## Target defect formation energy among point defects in crystals that contain zinc

Task: find which of 12 point defects in crystals that contain zinc has a defect formation energy of 7.620 eV, within 0.300 eV. The defect formation energy is calculated for one candidate at a time with LDA in Quantum ESPRESSO. The outward shift of the neighbours of every candidate is known from earlier calculations and is listed below.

\begin{tabular}{lrrr}
\hline
candidate & crystal structure & defect & mean outward shift of neighbours (Å) \\
\hline
ScZnInO4 & R3m & O vacancy (next to 3 In and 1 Zn), cell of 27 atoms & -0.1 \\
Zn3CdO4 & P3m1 & O vacancy (site 3 of 4), cell of 31 atoms & -0.2 \\
MgZnO2 & R-3m & Mg vacancy, cell of 27 atoms & 0.2 \\
MgZn4CdO6 & P3m1 & O vacancy (site 1 of 6), cell of 35 atoms & -0.3 \\
ZnS & zinc blende & S vacancy, cell of 31 atoms & -0.3 \\
MgZn3Cd2O6 & P3m1 & Cd vacancy (site 2 of 2), cell of 35 atoms & 0.0 \\
Zn4SeS3 & P3m1 & Zn vacancy (site 1 of 4), cell of 31 atoms & -0.1 \\
ZnCdO2 & P-4m2 & Zn-on-Cd antisite, cell of 32 atoms & -0.2 \\
Mg2ZnO3 & P-3m1 & O vacancy (next to 6 Mg), +1.2\% biaxial strain in the (0001) plane, cell of 23 atoms & 0.0 \\
ZnCd3S4 & Cm & Cd-on-Zn antisite, cell of 32 atoms & 0.2 \\
InGaZnO4 & R3m & O vacancy (next to 1 Ga and 3 In), cell of 27 atoms & 0.0 \\
Mg3Zn5O8 & Amm2 & Mg vacancy (site 2 of 2), cell of 31 atoms & 0.2 \\
\hline
\end{tabular}

The choice is guided by earlier results for point defects in crystals that contain zinc: a larger outward shift of the neighbours there mostly comes with a higher defect formation energy.

1. First, the O vacancy in MgZn4CdO6 is calculated. Its defect formation energy is 2.037 eV.
2. This is too low, so the next candidate has a larger outward shift of the neighbours: the Cd vacancy in MgZn3Cd2O6, with 0.0 Å. It gives 4.731 eV.
3. Since the value is too low, the next candidate is the Mg vacancy in MgZnO2, whose outward shift of the neighbours is larger (0.2 Å). Result: 7.518 eV.

This is the crystal being looked for. The search ends after three runs.